Locating a prescribed maximum zone-centre phonon frequency without LO shift within crystals that contain gallium

Target: a maximum zone-centre phonon frequency without LO shift of 675.61 cm⁻¹, within 20.00 cm⁻¹. Candidates: 12 crystals that contain gallium. Method: PET-OMAD-S in UPET, one candidate per run.

The table lists the mean nearest-neighbour distance of every candidate, taken from earlier calculations.

```
candidate         mean nearest-neighbour distance (Å)
GaInAs2 (R3m)                                    2.50
AlGaSbP (Pmm2)                                   2.46
YAl3Ga2N6 (P3m1)                                 1.94
Y2ScGaN4 (P4mm)                                  2.15
AlGaSbAs (R3m)                                   2.51
AlGa2In3N6 (Cm)                                  1.98
BaGa3Pt (I4mm)                                   2.70
GaInSbP (Pmm2)                                   2.51
AlGa4As5 (R3m)                                   2.45
AlGa4InN6 (P3m1)                                 1.95
Zn3GaN (Pm-3m)                                   2.23
GaAlSb2 (Pmc2_1)                                 2.65
```

The search is guided by earlier results for crystals that contain gallium, in which a larger mean nearest-neighbour distance mostly came with a lower maximum zone-centre phonon frequency without LO shift.

The search starts with Zn3GaN, which gives 397.33 cm⁻¹. The value is too low. The candidate YAl3Ga2N6 has a smaller mean nearest-neighbour distance, 1.94 Å, and its result is 807.89 cm⁻¹. Linear estimate from the last two results: a mean nearest-neighbour distance of about 2.03 Å. The closest remaining candidate is AlGa2In3N6, at 1.98 Å. Result: 664.75 cm⁻¹. This crystal is the one sought, and the search stops after three runs.